### Screening crystals of space group Pm by their minimum direct gap

This section shows how to search a set of 11 crystals of space group Pm for a minimum direct gap of 0.400 eV, within 0.070 eV. The minimum direct gap of each candidate is calculated in turn with rev-vdW-DF2 in Quantum ESPRESSO. For each candidate, the mean nearest-neighbour distance is known from earlier calculations and is shown below.

| candidate | mean nearest-neighbour distance (Å) |
|---|---|
| Al3B5N8 | 1.5262 |
| Pb8Te2Se3S3 | 2.9604 |
| MoTeSe | 2.6056 |
| Sn2Pb2Se3S | 2.8379 |
| Ge3PbSe3S | 2.5599 |
| Mo4Te7S | 2.6499 |
| Pb8Se5S3 | 3.0097 |
| W2Mo2Te7Se | 2.7116 |
| Mo4Te4Se3S | 2.5798 |
| SnPbI2Br2 | 3.0962 |
| AlB3N4 | 1.5444 |

Among crystals of space group Pm, a larger mean nearest-neighbour distance has mostly gone together with a smaller minimum direct gap in earlier results. This helps us decide which candidate to try next.

To begin with, we calculate AlB3N4 and find a minimum direct gap of 3.590 eV.

This is too high, so we next choose a crystal with a larger mean nearest-neighbour distance: Pb8Se5S3, whose mean nearest-neighbour distance is 3.0097 Å. It gives 0.331 eV.

This is the crystal we were looking for, and the search ends here after two runs.